**The pressure at which SiGe (P3m1) reaches a target minimum direct gap**

The question was at which pressure the minimum direct gap of SiGe (P3m1) comes to 0.521 eV, within 0.007 eV. We answered it with PBE calculations in VASP. Calculations are available only at 0, 1, 2 and 4 GPa.

The first run, at 1 GPa, gave 0.413 eV.
The result fell short of the target. A second run at 0 GPa was needed to see which way to move, and it gave 0.373 eV.
A linear estimate from the last two runs places the target near 3.7 GPa. We used the nearest available setting, 4 GPa, and obtained 0.519 eV.
This lies within the tolerance of the target value. No further runs are needed.